## Screening crystals of three elements for a given Debye temperature

Which of 11 crystals of three elements has a Debye temperature of 193 K, within 10 K? We answer this by calculating the Debye temperature of one candidate after another with PET-OMat-S in UPET. The mean atomic mass of each candidate is already known and is listed below.

| candidate | mean atomic mass (u) |
|---|---|
| NbCu3Se4 (I-42m) | 75 |
| Cu2SO (R-3m) | 44 |
| CdPb3S4 (R-3m) | 108 |
| Zn2TeSe (R-3m) | 84 |
| CaLiGa (P-6m2) | 39 |
| SiGe2Pb (P-4m2) | 95 |
| FeRu5Sn6 (C2/m) | 106 |
| Co4RuSi10 (C2/m) | 41 |
| NdSn2Pb (P4/mmm) | 147 |
| Si5PbN8 (I-4) | 33 |
| Ti2NiW (P4/mmm) | 85 |

The choice of candidates follows a trend from earlier results for crystals of three elements: a higher mean atomic mass mostly comes with a lower Debye temperature.

For Zn2TeSe, the first candidate, the Debye temperature comes out as 254 K. This is above the target, so a crystal with a higher mean atomic mass is next: SiGe2Pb, with 95 u. It gives 228 K. Drawing a straight line through the last two points gives a mean atomic mass of about 110 u for the target. CdPb3S4, with 108 u, is the nearest of those left and gives 191 K. This crystal meets the target, and no further candidates are examined.